**Selecting crystals that contain lead by their minimum direct gap: a worked example**

This search goes through 11 crystals that contain lead to find one with a minimum direct gap of 2.7 eV, within 0.1 eV. Candidates are calculated one by one with LDA, using CP2K. The table below lists the formation energy for each candidate. These values come from earlier calculations.

```
candidate   structure  formation energy (eV/atom)
ZrTiPb2O6        Pmm2                       -2.65
ZnPbSe2          P3m1                       -0.42
Si3Ge5SnPb         P1                        0.08
SnPbTeS           R3m                       -0.41
Pb2OF2           C2/m                       -1.92
SnPbO3           P4mm                       -1.53
Ge2Pb3Te5        R-3m                       -0.23
RbKPb2O3         R-3m                       -1.35
PbTiO3           Amm2                       -2.59
Pb2TeSe          R-3m                       -0.44
Pb2SeS           P3m1                       -0.40
```

For crystals that contain lead, earlier results give a useful rule: when the formation energy is higher, the minimum direct gap is mostly smaller. The choice below follows this rule.

Starting with SnPbO3, we obtain 2.1 eV.

Too low. Following the rule of thumb, we pick Pb2OF2, with a lower formation energy of -1.92 eV/atom. The result is 2.7 eV.

This matches the target of 2.7 eV within the tolerance, so this crystal is the one we are looking for.